**A wanted band gap for GeO2 (rutile) by adjusting the strain along [001] under uniaxial stress**

Calculations with PBEsol in VASP are used to find the strain along [001] under uniaxial stress at which the band gap of GeO2 (rutile) equals 1.870 eV within 0.030 eV. Runs are restricted to -3.6, -2.4, -1.2 and 0 %, and the search is confined to these settings.

Starting at 0 %, the result is 1.561 eV. The first run used the setting at one end of the range, and its result was too low. Only settings on one side remain, so the next run used -1.2 %, which gave 1.690 eV. A straight line through the last two runs reaches the target at about -2.9 %. The nearest available setting, -2.4 %, gives 1.823 eV. The last step went the right way but not far enough, so -3.6 % comes next. It gives 1.957 eV. Between the adjacent settings -3.6 % and -2.4 % the result crosses 1.870 eV, but neither lands within the tolerance, so no available setting fits. The nearest result is 1.823 eV, from -2.4 %. A straight line through both results meets the target at roughly -2.8 %.